Calculations with PBEsol (unnamed code) were used to establish which strain along [100] under uniaxial stress brings the mean nearest-neighbour distance of TiNbO4 (Cmmm) to 1.9678 Å, with a tolerance of 0.0006 Å. At -2.25, -1.5, -0.75 and 0 %, and at no other setting, runs could be performed.

A value of 1.9720 Å is obtained in the first run, at -1.5 %.

So far the result is too high, and stretching a crystal usually moves its atoms apart. The search therefore moves to -2.25 %, where the value is 1.9680 Å. This lies within the tolerance, so the search ends here.